Which of these 9 films with (0001) faces has a minimum direct gap of 0.52 eV, to within 0.10 eV? We find out by calculating candidates one after another with LDA in Quantum ESPRESSO 7.5. We already have the mean nearest-neighbour distance of every candidate from earlier calculations. The table sums it up.

```
candidate	crystal structure	film	mean nearest-neighbour distance (Å)
K3P(0001)	P6_3/mmc	4.9 Å	3.264
CdSnO3(0001)	R-3	9.9 Å	2.065
In2O3(0001)	R-3c	7.2 Å	2.041
Al2O3(0001)	–	9 Å, Al at the surface	1.785
Si3N4(0001)	P6_3/m	7.2 Å	1.669
Ge3N4(0001)	P6_3/m	6.1 Å	1.769
LiNbO3(0001)	R-3	18.5 Å	1.914
Al3InO6(0001)	–	9 Å, In at the surface	1.823
Te(0001)	P3_121	6.0 Å	3.009
```

Among films with (0001) faces, those with a larger mean nearest-neighbour distance mostly have a smaller minimum direct gap, judging by earlier results. That shapes which candidate we try.

Our first run is on LiNbO3(0001), which gives 3.98 eV. Since the value is too high, we try K3P(0001), which has a larger mean nearest-neighbour distance of 3.264 Å. Result: 0.49 eV. This one is within tolerance: K3P(0001) comes out at 0.49 eV against a target of 0.52 eV, found in two runs.